Matching a set maximum zone-centre phonon frequency without LO shift among crystals of space group I4_1/amd

The task is to find, among 11 crystals of space group I4_1/amd, one whose maximum zone-centre phonon frequency without LO shift is 1069.50 cm⁻¹ within 20.00 cm⁻¹. Calculations use PBEsol in Quantum ESPRESSO, one crystal at a time.

For each candidate, the bulk modulus from earlier calculations is as follows.

| candidate | bulk modulus (GPa) |
|---|---|
| YVS4 | 60.9 |
| YVSe4 | 51.5 |
| GeO2 | 181.9 |
| CaSi2 | 65.5 |
| LiInO2 | 102.6 |
| YVO4 | 138.0 |
| LiGaO2 | 137.0 |
| LiYO2 | 106.2 |
| ScPO4 | 165.9 |
| YTaO4 | 137.9 |
| ScNO4 | 131.6 |

Among crystals of space group I4_1/amd, a higher bulk modulus has mostly gone with a higher maximum zone-centre phonon frequency without LO shift in earlier results, and the choice follows this. For ScNO4, the first candidate, the result is 911.10 cm⁻¹. To bring the value up, ScPO4 follows, whose bulk modulus of 165.9 GPa is higher. Result: 1063.13 cm⁻¹. With this result the search is complete: this crystal meets 1069.50 cm⁻¹.